**Dependence of the minimum direct gap of SnO2 (rutile) on strain along [110] under uniaxial stress**

Calculations with PBEsol in CP2K serve to find the strain along [110] under uniaxial stress that brings the minimum direct gap of SnO2 (rutile) to 0.49 eV, to within 0.01 eV. Calculations are available only at -0.8, 0, +0.8 and +1.6 %, so the answer must be chosen from these settings.

The search begins at 0 % with a value of 0.46 eV. The value is too low so far, and the direction of change is not yet known, so +0.8 % is tried next. The result is 0.42 eV.

From a linear estimate based on the last two runs, the target should lie near -0.60 %. The run at -0.8 %, the nearest available setting, gives 0.49 eV. This meets the target of 0.49 eV within the tolerance, and no further runs are needed.